# Tuning the effective electron mass of BN (R3m) by number of layers

Which number of layers gives BN (R3m) an effective electron mass of 0.500 mₑ, within 0.005 mₑ? Runs with LDA in GPAW settle it. The available settings are 1, 2, 3 and 5 layers, and no others can be run.

The search starts at 3 layers, with a result of 0.487 mₑ. Too low. One point gives no direction, so the next run is at 5 layers, with 0.480 mₑ. That step made things worse. At 2 layers, on the opposite side, the result is 0.499 mₑ. This meets the target of 0.500 mₑ: 2 layers gives 0.499 mₑ.